The density across crystals of space group R-3m and the crystal closest to a target

Which of these 10 crystals of space group R-3m has a density of 5.7 g/cm³, within 0.1 g/cm³? We calculate the density one candidate at a time with PBE in VASP 6.6.1. This table gives the known mean atomic mass for every candidate.

```
candidate  mean atomic mass (u)
Zr2F3                     47.89
Na3Se2                    45.38
SiP5                      30.49
Cd2Se5                    88.52
SrHfSn3                  124.45
Si2C3                     18.44
Ti2Si3                    36.00
Zr3Si2F                   58.14
LiZn3F2                   40.18
YHf2O2                    95.58
```

Among crystals of space group R-3m, a higher mean atomic mass has mostly gone with a higher density in earlier results. That guides which candidate we try.

1. The first calculation, for Na3Se2, gives a density of 3.0 g/cm³.
2. Too low. We move to a higher mean atomic mass and take SrHfSn3, with 124.45 u, which gives 6.2 g/cm³.
3. Since that is too high, we choose YHf2O2, with a lower mean atomic mass of 95.58 u, and obtain 6.2 g/cm³.
4. Too high, which points to a lower mean atomic mass. Cd2Se5, at 88.52 u, gives 5.8 g/cm³.

This is the crystal we were after, found after four runs.